Calculations with PBEsol in VASP 6.6.1 are used to find the biaxial strain in the (0001) plane at which the mean nearest-neighbour distance of Zr2AgC (P6_3/mmc) comes to 2.4602 Å, within 0.0007 Å. The runs are limited to -1, -0.5, 0, +0.5 and +1 %, and no other settings can be calculated.

A first run was made at 0 %, giving 2.4636 Å. Because stretching a crystal usually moves its atoms apart, a value that is too high indicates on which side the next setting should lie. The run is therefore made with -0.5 %. It gives 2.4599 Å. The result lies within the tolerance of the target, and no further runs are made. In total, two runs were required.